Wanted is the biaxial strain in the (0001) plane at which the volume per atom of NbMoS4 (P-6m2) comes to 18.426 Å³, give or take 0.060 Å³. The answer comes from calculations with PBE+D3(BJ) in the unnamed code. Runs are possible only at 0, +1, +2 and +3 %.

The search begins at 0 %, which gives 17.979 Å³. So far the value is too low. It is known that stretching a crystal usually gives it more volume. This points to +1 % as the next setting. The result is 18.300 Å³. The value moved the right way but is still short of the target. Going on to +2 % gives 18.623 Å³. The settings +1 % and +2 % are neighbours. The target 18.426 Å³ lies between their results. Neither result is within the tolerance. The closest is +1 %, with 18.300 Å³. A straight line between the two results reaches 18.426 Å³ at about +1.4 %.